### Exercise: adjusting the biaxial strain in its plane to set the mean nearest-neighbour distance of Bi3SbTe6 (single layer)

The task is to find the biaxial strain in its plane at which Bi3SbTe6 (single layer) has a mean nearest-neighbour distance of 3.0447 Å, within 0.0020 Å. The calculations are carried out with MACE-MPA-0+D3(BJ) in MACE 0.3.16. The runs are restricted to -3, -1.5, 0, +1.5 and +3 %, and no other settings can be used.

The first run, at +3 %, gives 3.0755 Å. Our value is too high. It is known that stretching a crystal usually moves its atoms apart, so the search continues with +1.5 %. This gives 3.0660 Å. From a straight line through the two most recent points, the target lies near −1.9 %. At −1.5 %, the nearest available setting, the result is 3.0457 Å. As this falls within the tolerance, we stop the search, having made three runs in total.

The runs discussed so far are summarised below, in the order in which they were performed.

| strain (%) | mean nearest-neighbour distance (Å) |
|---|---|
| 3 | 3.0755 |
| 1.5 | 3.0660 |
| −1.5 | 3.0457 |